Among 9 crystals that contain tungsten, which has an effective hole mass of 0.639 mₑ, within 0.020 mₑ? To find out, we calculated the effective hole mass of one candidate at a time with LDA in PySCF. The geometries entering these calculations come from a prior relaxation with rev-vdW-DF2. From earlier calculations, the minimum direct gap of each candidate is known. We list these values here.

| candidate | minimum direct gap (eV) |
|---|---|
| WMo3Te3Se5 (P3m1) | 0.6 |
| WMoSe4 (P-6m2) | 1.3 |
| W3MoS8 (Pmm2) | 1.4 |
| W2TeSe3 (Pmn2_1) | 1.0 |
| WS2 (R3m) | 1.9 |
| WMo3S8 (Pmm2) | 1.5 |
| WSe2 (P6_3/mmc) | 1.6 |
| WMoS4 (P-6m2) | 1.5 |
| W4Te7Se (P3m1) | 0.7 |

For crystals that contain tungsten, earlier results indicate that the effective hole mass is mostly smaller where the minimum direct gap is larger. The choice of candidates follows this trend.

For the first candidate, WSe2, the calculation yields an effective hole mass of 0.809 mₑ. Too high a value calls for a larger minimum direct gap. The next candidate is WS2, at 1.9 eV, and it gives 0.633 mₑ. With this result, the crystal is identified after two runs.